Searching among crystals that contain titanium for a given maximum zone-centre phonon frequency without LO shift

This search runs through 9 crystals that contain titanium to find a maximum zone-centre phonon frequency without LO shift of 783.1 cm⁻¹, allowing 20.0 cm⁻¹. Calculations with PET-OMat-S in UPET are done for one crystal at a time. The mean nearest-neighbour distance of each candidate is known from earlier calculations and is listed below.

```json
[
  {"candidate": "Ti4Nb4C5 (Cm)", "mean nearest-neighbour distance (Å)": 2.14},
  {"candidate": "Zr2TiMoB8 (Pmmm)", "mean nearest-neighbour distance (Å)": 2.02},
  {"candidate": "Ti2AlCo4Ag (Cmmm)", "mean nearest-neighbour distance (Å)": 2.51},
  {"candidate": "TiCo2Hg (Heusler)", "mean nearest-neighbour distance (Å)": 2.63},
  {"candidate": "TiTaGe2 (Cmmm)", "mean nearest-neighbour distance (Å)": 2.62},
  {"candidate": "Ti3AlCu2 (P4/mmm)", "mean nearest-neighbour distance (Å)": 2.71},
  {"candidate": "Ti2TaVSi4 (Pmmm)", "mean nearest-neighbour distance (Å)": 2.55},
  {"candidate": "BaTiO3 (cubic perovskite)", "mean nearest-neighbour distance (Å)": 2.18},
  {"candidate": "TiAl2Ni (Pmn2_1)", "mean nearest-neighbour distance (Å)": 2.60}
]
```

Among crystals that contain titanium, a larger mean nearest-neighbour distance has mostly gone with a lower maximum zone-centre phonon frequency without LO shift in earlier results. The choice of candidates follows this.

1. The calculation for Ti4Nb4C5, the first candidate, yields 672.7 cm⁻¹.
2. This is too low, so a crystal with a smaller mean nearest-neighbour distance is next: Zr2TiMoB8, with 2.02 Å. It gives 790.1 cm⁻¹.

This crystal fulfils the condition. The search ends after two runs.